The question was which of 11 crystals that contain zinc had a band gap of 4.640 eV, within 0.100 eV. The band gap was calculated for one candidate at a time with HSEsol in the unnamed plane-wave code. These calculations were based on structures that had earlier been relaxed with PBE.

The following table lists the known mean atomic mass of each candidate.

```json
[
  {"candidate": "Ba2ZnMoO6 (Fm-3m)", "mean atomic mass (u)": 53},
  {"candidate": "Zn3TeS2 (I-4m2)", "mean atomic mass (u)": 65},
  {"candidate": "ZnGa2O4 (spinel)", "mean atomic mass (u)": 38},
  {"candidate": "MgZnGe2O6 (R3)", "mean atomic mass (u)": 33},
  {"candidate": "ZnCdSiO4 (Pmma)", "mean atomic mass (u)": 39},
  {"candidate": "MgZn2O3 (P3m1)", "mean atomic mass (u)": 34},
  {"candidate": "Sc2ZnO4 (spinel)", "mean atomic mass (u)": 31},
  {"candidate": "ZnIn2PbO6 (P-6m2)", "mean atomic mass (u)": 60},
  {"candidate": "MgZnSi2O6 (R3)", "mean atomic mass (u)": 24},
  {"candidate": "ZnGeAsP (I2_12_12_1)", "mean atomic mass (u)": 61},
  {"candidate": "ScZn2Ga3O8 (R-3m)", "mean atomic mass (u)": 37}
]
```

In selecting candidates, I relied on the trend found earlier for crystals that contain zinc: those with a higher mean atomic mass mostly showed a smaller band gap.

For the first candidate, Ba2ZnMoO6, the calculation gave a band gap of 3.511 eV. This was too low, so a crystal with a lower mean atomic mass was tried next: ZnCdSiO4, with a mean atomic mass of 39 u. It gave 2.553 eV. For ZnCdSiO4 the result went the wrong way, which showed that the mean atomic mass alone did not determine the outcome. The search was nevertheless continued. To bring the value up, the search moved to a lower mean atomic mass: MgZnSi2O6, with 24 u, gave 6.229 eV. The last two results, joined by a straight line, pointed to a mean atomic mass of about 30 u. The nearest remaining candidate, Sc2ZnO4 with 31 u, gave 4.710 eV. With this result the crystal being looked for had been found, after four runs.